## Selecting from films with (100) faces by ionisation energy

Calculations with HSE06@PBE in GPAW 26.7.0 are used to find which of 11 films with (100) faces has an ionisation energy of 6.5 eV. Candidates are taken one by one, and a deviation of up to 0.1 eV is accepted. The structures come from an earlier relaxation with r2SCAN. The table below gives the band gap of every candidate, taken from earlier calculations.

```
candidate        crystal structure              film  band gap (eV)
GaInAg2Se4(100)                I-4             9.0 Å            1.5
ZrHfS4(100)                  I-4m2            10.1 Å            2.0
Cd3SeS2(100)                  Imm2            10.4 Å            2.3
TaAlO4(100)                   C2/m            11.6 Å            5.9
CaLi2SiO4(100)               I-42m             7.6 Å            5.4
SiGe4(100)                    C2/m  17.2 Å, H-capped            1.3
ZnSiN2(100)                 Pna2_1            10.5 Å            3.4
Al2GaSb2As(100)               Imm2             8.6 Å            1.5
AlGa2Sb3(100)                I-4m2             4.4 Å            1.6
Al2O3(100)                    C2/m            17.4 Å            6.2
Cd3TeSeS(100)                 Imm2             4.4 Å            2.4
```

Among films with (100) faces, a larger band gap mostly goes with a higher ionisation energy, according to earlier results. The search uses this as a guide. The first calculation, for TaAlO4(100), gives 8.8 eV. The result is above the target. A crystal with a smaller band gap is next, Cd3TeSeS(100) at 2.4 eV, and it gives 5.9 eV. A linear estimate through the last two points gives a band gap of about 3.1 eV. The nearest candidate still untried is ZnSiN2(100), at 3.4 eV, and it gives 6.5 eV. The result meets the target value 6.5 eV. This crystal is the one sought, found after three runs.